# Determination of the biaxial strain in the (110) plane that yields a prescribed density in ZnSnP2 (I-42d)

A sequence of runs with PBEsol in Quantum ESPRESSO is carried out to identify the biaxial strain in the (110) plane at which the density of ZnSnP2 (I-42d) equals 4.39 g/cm³ within 0.01 g/cm³. The settings considered here are restricted to 0, +1, +2 and +3 %.

The first run, at 0 %, yields 4.59 g/cm³. It is known that stretching a crystal usually lowers its density. With the current value too high, the calculation was therefore repeated at +2 %, which yielded 4.46 g/cm³. A linear estimate from the last two runs places the target near +3.1 %. The closest setting available is +3 %, and it yields 4.39 g/cm³. The result is therefore sufficiently close to the target of 4.39 g/cm³, and no further runs were needed.